Finding a target density for FeTe2 (Pa-3) by varying the share of Te replaced by S

At which share of Te replaced by S does the density of FeTe2 (Pa-3) reach 8.38 g/cm³, within 0.10 g/cm³? We answer this with calculations using PBE in GPAW 26.7.0. Runs are available at 0, 12.5, 62.5, 87.5 and 100 % and at no other settings.

We start at 62.5 % and get 6.66 g/cm³. The value is below the target, but a single run does not show the direction. A second run at 100 % gives 5.01 g/cm³. The straight line through our last two points crosses the target near 23 %. Running at 12.5 %, the closest setting, gives 8.08 g/cm³. From a linear estimate through the last two runs we get about 4 %, so we run at the nearest available setting, 0 %. It gives 8.40 g/cm³. That result is close enough to 8.38 g/cm³, and we can stop.

For reference, here are all the runs from this section, in the order they were carried out.

```json
[
  {"share replaced (%)": 62.5, "density (g/cm³)": 6.66},
  {"share replaced (%)": 100, "density (g/cm³)": 5.01},
  {"share replaced (%)": 12.5, "density (g/cm³)": 8.08},
  {"share replaced (%)": 0, "density (g/cm³)": 8.40}
]
```